For AlGaCu2O4 (P-3m1), the volume per atom should reach 11.39 Å³, within 0.03 Å³. The biaxial strain in the (10-10) plane needed is found with MACE-MPA-0 in MACE. The choice is limited to 0, +1.2, +2.4 and +3.6 %, since runs are possible only there.

A first run at 0 % yields 10.86 Å³. The value so far is too low. Since stretching a crystal usually gives it more volume, the next setting is +1.2 %, which gives 11.03 Å³. Through the last two results, a straight line meets the target at about +3.7 %, so the next run is at +3.6 %. It gives 11.39 Å³. This meets the target of 11.39 Å³ within the tolerance after three runs.